The task is to find, among 9 crystals of space group Pmmm, a crystal whose volume per atom is 44.2 Å³ to within 0.7 Å³. Each candidate is calculated in turn with PBE, using CP2K.

To guide the choice, the table below lists the mean atomic mass of each candidate, which is already known.

```json
[
  {"candidate": "Ta3WO8", "mean atomic mass (u)": 71.2},
  {"candidate": "TiTaSi2", "mean atomic mass (u)": 71.2},
  {"candidate": "ZrSiGe2O8", "mean atomic mass (u)": 32.7},
  {"candidate": "ZrNbB4", "mean atomic mass (u)": 37.9},
  {"candidate": "ZrTiSi2", "mean atomic mass (u)": 48.8},
  {"candidate": "Zr2TaVSi4", "mean atomic mass (u)": 65.8},
  {"candidate": "CsSnI2Cl", "mean atomic mass (u)": 108.2},
  {"candidate": "AlCuPbAs2", "mean atomic mass (u)": 89.5},
  {"candidate": "TaVSi2", "mean atomic mass (u)": 72.0}
]
```

The choice of candidates is guided by earlier results for crystals of space group Pmmm, in which a higher mean atomic mass mostly comes with a larger volume per atom. Our first choice is Zr2TaVSi4. Its volume per atom is 16.2 Å³. The result lies below the target. Following the rule of thumb, we pick a crystal whose mean atomic mass is higher, namely CsSnI2Cl (108.2 u), and obtain 44.5 Å³. With this result the search is over, because this crystal is the one being sought.